# A crystal with the chosen ionisation energy among films with (100) faces

Goal: an ionisation energy of 5.27 eV, within 0.08 eV, among 9 films with (100) faces. The ionisation energy comes from PBE+D3(BJ) calculations in CP2K, one candidate at a time. All structures had first been relaxed using r2SCAN.

The band gap of each candidate is known from earlier calculations and is listed below.

```json
[
  {"candidate": "AlGa4As5(100)", "crystal structure": "Imm2", "film": "6.0 Å", "band gap (eV)": 0.3},
  {"candidate": "Al4GaP5(100)", "crystal structure": "Imm2", "film": "7.8 Å", "band gap (eV)": 1.5},
  {"candidate": "BaCdPF(100)", "crystal structure": "P4/nmm", "film": "10.9 Å", "band gap (eV)": 1.1},
  {"candidate": "Ca4P2O(100)", "crystal structure": "I4/mmm", "film": "9.0 Å", "band gap (eV)": 1.0},
  {"candidate": "AlGa2N3(100)", "crystal structure": "Imm2", "film": "7.9 Å", "band gap (eV)": 1.8},
  {"candidate": "AlGa2Sb2As(100)", "crystal structure": "Imm2", "film": "4.3 Å", "band gap (eV)": 0.9},
  {"candidate": "GaAlN2(100)", "crystal structure": "P-4m2", "film": "4.7 Å", "band gap (eV)": 1.4},
  {"candidate": "SrBiClO2(100)", "crystal structure": "Cmcm", "film": "11.4 Å", "band gap (eV)": 1.5},
  {"candidate": "Mg2Ge3O8(100)", "crystal structure": "C2/m", "film": "9.7 Å", "band gap (eV)": 3.2}
]
```

Earlier results for films with (100) faces show that those with a larger band gap mostly have a higher ionisation energy. This guides the choice of the next candidate.

The calculation for BaCdPF(100), the first candidate, gives 3.62 eV. Below target. The next choice is AlGa2N3(100), with a larger band gap of 1.8 eV, giving 5.55 eV. Too high, so I pick Al4GaP5(100), whose band gap is smaller at 1.5 eV. Its result is 5.70 eV. The result for Al4GaP5(100) goes against the guide, so band gap cannot be the only factor. The search continues from here. Since the value is too high, a smaller band gap is needed. GaAlN2(100) has 1.4 eV and gives 5.28 eV. With this, the crystal that meets the target of 5.27 eV is found, and the search ends.